### Finding a match in effective hole mass among crystals of space group P3m1

I wanted one of 16 crystals of space group P3m1 with an effective hole mass of 1.21 mₑ, within 0.04 mₑ. The candidates were calculated one by one with PBE in GPAW 26.7.0. The structures themselves come from an earlier relaxation with PBEsol, not with the method used here. Earlier calculations give the following minimum direct gap for the candidates:

```
candidate   minimum direct gap (eV)
BeCd3Se2S2                     0.96
Zn2CdTeS2                      0.36
MgCdHgS3                       0.79
CaMg2BiP                       0.69
MgZnSeS                        2.05
MgZnCd2Te4                     1.07
Zn3Be3Se5S                     2.14
Si4SnC5                        2.21
MgZn4CdO6                      0.38
Cu4BrCl3                       0.38
Cu2AuI3                        0.63
Cd4Te3Se                       0.43
Mg4SiGeO8                      4.05
LaLuO3                         4.38
Al2GaBN4                       3.52
MgZnCd2O4                      0.41
```

Among crystals of space group P3m1, the earlier data show minimum direct gap and effective hole mass mostly rising together: a larger minimum direct gap usually means a larger effective hole mass. The choice of candidates follows that.

BeCd3Se2S2 comes first, at 0.36 mₑ.

The value falls short, so the search moves to a larger minimum direct gap. Si4SnC5, with 2.21 eV, comes out at 0.61 mₑ.

Too low means going to a larger minimum direct gap. For Al2GaBN4 (minimum direct gap 3.52 eV) the result is 0.66 mₑ.

Too low. Moving to a larger minimum direct gap, the next candidate is LaLuO3 (4.38 eV), which gives 1.19 mₑ.

It's within the tolerance, so this is the one. Total: four runs.